I am searching for the biaxial strain in the (110) plane that brings the density of Ir (fcc) to 22.69 g/cm³, within 0.09 g/cm³. Each run is an optB88-vdW calculation in SIESTA. Runs are possible at -3, -1.5, 0, +1.5 and +3 % and at no other setting.

I started at 0 % and got 21.77 g/cm³. Result is too low. From physics, stretching a crystal usually lowers its density. Next I ran -1.5 %, and it gave 22.22 g/cm³. A straight line through the last two runs reaches the target at about -3.1 %. The nearest setting available is -3 %, which gives 22.66 g/cm³. That meets the target: -3 % gives 22.66 g/cm³, after three runs in total.